This search finds the strain along [010] under uniaxial stress that brings the mean nearest-neighbour distance of ZrTi2GeO8 (P2) to 1.9355 Å, with a tolerance of 0.0006 Å. All runs were done with PBE in VASP 6.6.1. Only the settings -1.5, 0, +1.5 and +3 % can be used here, so any value in between has to be judged from these runs.

A first calculation at 0 % returns 1.9414 Å. At this point the result is too high. It is known that stretching a crystal usually moves its atoms apart. Following that, the next run uses −1.5 %, and the value there is 1.9356 Å. That meets the target within the tolerance, which ends the search after two runs.